Aim of this series: the share of Mg replaced by Sr giving MgSe (rock salt) a lattice parameter a of 5.889 Å within 0.040 Å, found from runs with PBEsol in VASP. Runs were possible only at 0, 25, 50, 75 and 100 %.

Started at 75 %. Result: 6.067 Å.

Since the value was too high and one run gave no direction, the next run was placed at 25 %. Result: 5.703 Å.

The last two results, joined by a straight line, put the target near 51 %. The next run was at 50 %, the closest available, and gave 5.903 Å.

That met the target within the tolerance. The search was closed after three runs.